### Adjustment of the biaxial strain in the (0001) plane for a chosen minimum direct gap of MgCd2Te3 (P3m1)

I searched for the biaxial strain in the (0001) plane at which the calculated minimum direct gap of MgCd2Te3 (P3m1) equals 1.976 eV within 0.008 eV. All runs used mBJ in VASP 6.6.1. Before these calculations, I relaxed the crystal structures with PBEsol. I could run the calculations only at the following settings: -1, 0, +1 and +2 %.

I began at 0 %, which gave 2.126 eV. The result lay above the target, and with only one run the direction was unclear. A run at +1 % gave 2.094 eV.

Since the value moved toward the target but fell short, I went further, to +2 %, and obtained 1.975 eV. The result meets the target of 1.976 eV within the tolerance, which ended the search after three runs. Interpolating between the runs, exactly 1.976 eV would be reached at about +1.99 %.

I list the runs here in the order in which they were performed.

| strain (%) | minimum direct gap (eV) |
|---|---|
| 0 | 2.126 |
| 1 | 2.094 |
| 2 | 1.975 |